The question for ScAlN2 (P-4m2) is at which biaxial strain in the (001) plane its mean nearest-neighbour distance reaches 1.963 Å, within 0.001 Å. We answer it with PBEsol calculations in VASP. The choice is restricted to the settings we can actually run, which are -2.4, -1.6, -0.8 and 0 %.

Our first run is at −1.6 %. It comes out at 1.958 Å. So far the result is too low. We know that stretching a crystal usually moves its atoms apart, so that points to 0 % as the next setting. It gives 1.967 Å. The straight line through the two most recent runs hits the target around −0.71 %. At −0.8 %, the nearest available setting, we get 1.963 Å. Close enough to the target of 1.963 Å, so we are done after three runs.